Tuning the formation energy of AlGa3O6 (Cm) by adjusting the share of Ga replaced by Lu

The question is simple: for which share of Ga replaced by Lu does the formation energy of AlGa3O6 (Cm) come to -2.23 eV/atom, within a margin of 0.07 eV/atom? Calculations with PBE in CP2K supply the answer. The choice is limited, as the calculations can be carried out only at 0, 33.3, 66.7 and 100 %.

The opening run is made at 33.3 % and returns -2.43 eV/atom.

So far the value is too low, and with a single run there is no telling which direction helps. At 66.7 %, the second run gives -2.83 eV/atom.

The last step went the wrong way, so the next run is at 0 %, on the other side. It gives -2.09 eV/atom.

No setting meets the target of -2.23 eV/atom. It lies between the values for the adjacent settings 0 % and 33.3 %, and both fall outside the tolerance. 0 % comes closest, with -2.09 eV/atom. A simple linear interpolation puts the crossing point at around 14 %.

The table that follows brings together every run mentioned so far, in the order in which it was made.

| share replaced (%) | formation energy (eV/atom) |
|---|---|
| 33.3 | -2.43 |
| 66.7 | -2.83 |
| 0 | -2.09 |